For Ga2SbAs (R3m), we look for the biaxial strain in the (0001) plane giving a density of 5.579 g/cm³, accepting results within 0.009 g/cm³. The calculations use PBEsol in VASP. The workflow supports runs at the following settings only: -2.25, -1.5, -0.75 and 0 %.

Starting at −0.75 % gives a value of 5.510 g/cm³. At this point the result is too low. It is known that stretching a crystal usually lowers its density, so the search moves to −1.5 %, obtaining 5.573 g/cm³. As this falls within the tolerance, the search is complete after two runs.